Density of TiIr2WO8 (Cmm2) as a function of biaxial strain in the (100) plane

The density of TiIr2WO8 (Cmm2) was to be brought to 9.492 g/cm³, within 0.010 g/cm³, by choice of the biaxial strain in the (100) plane. The runs used r2SCAN in VASP. Runs were possible only at the following settings: -1, -0.5, 0, +0.5 and +1 %.

The run at -1 % came first and gave 9.518 g/cm³. The result up to this point was too high, and stretching a crystal usually lowers its density. The search therefore went on with 0 %, which gave 9.374 g/cm³. Since the target fell between the runs at -1 % and 0 %, -0.5 % was tried next and gave 9.445 g/cm³. The search ended without a match. The settings -1 % and -0.5 % are neighbours, and their results bracketed 9.492 g/cm³, yet both fell outside the tolerance. The nearest was -1 %, at 9.518 g/cm³. Linear interpolation between them placed the target at about -0.82 %.